Searching among crystals that contain gallium for a particular minimum direct gap

I had 8 crystals that contain gallium and wanted one with a minimum direct gap of 1.4 eV, give or take 0.1 eV. Using PBE in Quantum ESPRESSO 7.5, I calculated the minimum direct gap for one candidate after another. The table below lists the volume per atom for every candidate, taken from earlier calculations.

| candidate | structure | volume per atom (Å³) |
|---|---|---|
| AlGa5As6 | P3m1 | 23.706 |
| Al2GaInO6 | P-3m1 | 10.510 |
| AlGaSbP | Pmm2 | 25.152 |
| Ga2SiO5 | Pnma | 11.722 |
| Al3GaSb2As2 | Amm2 | 26.741 |
| Al2Ga4Sb3P3 | Pmm2 | 25.102 |
| Ga3InAsP3 | Amm2 | 22.887 |
| ZnGa2O4 | spinel | 10.769 |

Earlier results offer a useful hint for crystals that contain gallium. Those with a larger volume per atom mostly have a smaller minimum direct gap, so I chose with that in mind.

1. The first candidate is Al2Ga4Sb3P3, and its minimum direct gap comes out as 0.3 eV.
2. That is too low, so next comes a crystal with a smaller volume per atom: AlGa5As6, with 23.706 Å³. It gives 0.3 eV.
3. The result is below the target, so I picked Ga2SiO5, whose volume per atom is smaller at 11.722 Å³. It gives 3.3 eV.
4. The result is above the target, so I picked Ga3InAsP3, whose volume per atom is larger at 22.887 Å³. It gives 0.7 eV.

The window I ended up with runs from 11.722 Å³ to 22.887 Å³. That is where the volume per atom of the crystal I wanted ought to fall, given the rule I followed and the numbers from four runs. But none of the candidates I had yet to try has a volume per atom inside it. The closest was Ga3InAsP3, at 0.7 eV.